Among 12 crystals that contain sulfur, the search looks for one with a minimum direct gap of 2.657 eV, within 0.060 eV. Each candidate is calculated separately with r2SCANh in VASP. The crystal structures were relaxed beforehand with a different method, PBE+D3(BJ). The table below gives the known mean atomic mass for every candidate.

| candidate | structure | mean atomic mass (u) |
|---|---|---|
| SnS2 | Pa-3 | 60.94 |
| SnS2 | CdI2 type | 60.94 |
| GaIn3Se2S2 | P3m1 | 79.53 |
| Al2SeS | R3m | 41.25 |
| Mo4Te2Se3S3 | P3m1 | 81.01 |
| WS2 | R3m | 82.65 |
| PtSn3Se3S5 | Pm | 79.04 |
| GaS | R-3m | 50.89 |
| SnS2 | Fd-3m | 60.94 |
| GeSn3Se3S5 | Pm | 68.83 |
| MoS2 | R3m | 53.36 |
| GaS | P6_3/mmc | 50.89 |

Among crystals that contain sulfur, a higher mean atomic mass mostly goes with a smaller minimum direct gap, according to earlier results. This guides the choice of candidates.

The first candidate is MoS2, with a minimum direct gap of 2.369 eV.

The result lies below the target. Next is GaS (P6_3/mmc), whose mean atomic mass of 50.89 u is lower, and the calculation gives 2.653 eV.

This crystal is the one that was looked for, and the search ends after two runs.